## Finding a crystal with a given band gap among films that contain cadmium

We want to find, among 11 films that contain cadmium, one with a band gap of 1.872 eV, give or take 0.100 eV. Candidates are calculated one after another with PBEsol in VASP.

The table below lists the mean nearest-neighbour distance for each candidate, taken from earlier calculations.

```
candidate        crystal structure                    film  mean nearest-neighbour distance (Å)
Cd5SeS4(100)                  Imm2                   4.2 Å                                 2.46
CdCl2(001)                    Pnnm                   5.8 Å                                 2.43
Cd2TeSe(100)                Pmn2_1                   8.9 Å                                 2.64
CdSe2O5(001)                  C2/c                  10.4 Å                                 1.78
ZnCd4Te5(11-20)                R3m                   4.5 Å                                 2.69
Cd3TeSeS(010)                   Cm                   8.7 Å                                 2.55
In2Cd(001)                       –  8 Å, In at the surface                                 3.19
Mg3Cd(111)              Cu3Au type                   7.6 Å                                 3.10
MnCdTe2(11-20)                P3m1                   4.5 Å                                 2.67
CdBiS2Br(010)                 C2/m                   6.0 Å                                 2.59
HgCdTe2(11-20)                 R3m                   6.9 Å                                 2.77
```

Previous results for films that contain cadmium point to a trend: a larger mean nearest-neighbour distance mostly comes with a smaller band gap. The search follows this trend. The search begins with CdCl2(001), giving 2.534 eV. This is above the target, so we move to a crystal with a larger mean nearest-neighbour distance, namely ZnCd4Te5(11-20) (2.69 Å), which gives 2.041 eV. The last two results, taken on a straight line, reach the target at a mean nearest-neighbour distance of approximately 2.78 Å. The candidate closest to this value is HgCdTe2(11-20) (2.77 Å), for which the result is 1.033 eV. Outcome: no match. The mean nearest-neighbour distance being sought should lie between 2.69 Å and 2.77 Å, judging by the results and the rule behind the search, yet no untried candidate has a mean nearest-neighbour distance in that interval. The best we managed was 2.041 eV, for ZnCd4Te5(11-20).